Finding the strain along [001] under uniaxial stress at which BeBr2 (Ibam) attains a chosen maximum zone-centre phonon frequency without LO shift

I sought the strain along [001] under uniaxial stress at which the maximum zone-centre phonon frequency without LO shift of BeBr2 (Ibam) reaches 599.6 cm⁻¹ within 0.7 cm⁻¹, using PBE+D3(BJ) calculations in VASP. Calculations can be carried out only at the following settings: -3.6, -2.4, -1.2 and 0 %.

My first run used −1.2 % and gave a value of 594.8 cm⁻¹. The result is too low, but one point cannot show the direction of change, so I added a run at −3.6 %. This gave 605.0 cm⁻¹. From a linear estimate through the last two points, the target should lie at roughly −2.3 %. I chose −2.4 % as the nearest available setting, which gave 599.7 cm⁻¹. This is close enough to 599.6 cm⁻¹ to fall within the tolerance, so no further runs were needed.